This section traces a search for the share of Ag replaced by Na at which the lattice parameter c of AlAg2BS4 (I-4) equals 6.10 Å, within 0.02 Å, based on MACE-MPA-0 calculations performed in MACE 0.3.16. It should be kept in mind that the calculations were restricted to 0, 25, 50, 75 and 100 %.

We begin at 25 %, where the calculation yields 5.70 Å. The value lies below the target. Since one run alone cannot show the direction, we try 0 % next and obtain 5.64 Å. Since the value moved in the wrong direction, we turn to 50 %, on the opposite side, which gives 5.78 Å.

The value approached the target but did not reach it. Moving on to 100 %, the result is 6.11 Å. The value falls within the tolerance, and the search stops here, having used four runs. To reach exactly 6.10 Å, an interpolation between the runs suggests a setting of about 98.5 %.

For reference, all of these runs are collected in the following table in the order they were made.

```json
[
  {"share replaced (%)": 25, "c (Å)": 5.70},
  {"share replaced (%)": 0, "c (Å)": 5.64},
  {"share replaced (%)": 50, "c (Å)": 5.78},
  {"share replaced (%)": 100, "c (Å)": 6.11}
]
```